### Search for a specified formation energy among crystals that contain sodium

This memo describes a search among 12 crystals that contain sodium for one with a formation energy of -3.0711 eV/atom, within 0.1000 eV/atom. Candidates are calculated one by one with r2SCAN in VASP.

Values of the mean nearest-neighbour distance from earlier calculations are available for all candidates and are tabulated below.

```
candidate,structure,mean nearest-neighbour distance (Å)
CsNaGe2Br6,Pm,2.660
Na4MgZnSi2O8,P1,1.834
NaHgCl3,cubic perovskite,2.845
NaAlSiO4,P6_3,1.748
Na2Bi2SO3,Imm2,2.330
NaYS2,R-3m,2.789
NaZr2AlO6,Pmm2,1.989
Na2MgPb,P6_3/mmc,3.131
NaSrP,half-Heusler,3.046
NaBiS2,I4_1/amd,2.817
Na3SbTe4,Cmmm,3.103
Na2AlGaTe4,Pc,2.740
```

Within crystals that contain sodium, earlier results show a higher formation energy for most of those with a larger mean nearest-neighbour distance. This serves as a guide in choosing among the candidates. For NaSrP, the first candidate, the calculated formation energy is -0.9708 eV/atom. Since the result exceeds the target, the next candidate should have a smaller mean nearest-neighbour distance. This is NaZr2AlO6 (1.989 Å), which gives -3.1075 eV/atom. This crystal meets the target of -3.0711 eV/atom within the tolerance and is the one sought.